## Searching among crystals of three elements for a chosen elastic constant C33

This search runs through 12 crystals of three elements, one calculation at a time, until one has an elastic constant C33 of 110.95 GPa, within 10.00 GPa. All calculations use PET-OMAD-S in UPET. Previous calculations have established the volume per atom of every candidate. These values are collected in the following table.

```
candidate  structure  volume per atom (Å³)
MgHg2S3        I-4m2                24.299
ZnAl2Se4         I-4                23.530
ZnGa2Se4         I-4                23.507
Mg2AsI           R3m                31.157
LiAl2Cd2      P4/nmm                20.956
AgGaS2         I-42d                20.957
KInSe2        I4/mcm                27.640
VMoN2           R-3m                 9.159
AlMoN2          P3m1                11.019
Nb3Ru2N5        R-3m                10.089
NaBSe2          P3m1                20.643
TaNbN         P4/nmm                12.948
```

In earlier results for crystals of three elements, the volume per atom and the elastic constant C33 have mostly moved in opposite directions, so that a larger volume per atom meant a lower elastic constant C33. The search follows this trend. First in line is AgGaS2, with a result of 80.45 GPa. This is too low, so the next candidate should have a smaller volume per atom: NaBSe2, with 20.643 Å³. It gives 112.87 GPa. This is close enough to the target of 110.95 GPa, so this crystal is the one the search was looking for, found after two runs.